# Ru (hcp): setting the Fermi velocity by changing the pressure

This search looks for the pressure at which the Fermi velocity of Ru (hcp) comes to 6.706 ×10⁵ m/s, within 0.020 ×10⁵ m/s. Each run uses PBEsol in Quantum ESPRESSO 7.5. Only the values 0, 4, 8, 12 and 16 GPa can be sampled in the calculations.

A first run at 0 GPa yields 6.609 ×10⁵ m/s. Run one used the outermost setting, and the value came out too low. The remaining settings are all on one side. The search moved to 4 GPa. This run gave 6.700 ×10⁵ m/s. The result is within the tolerance, so the search stops. In total we made two runs.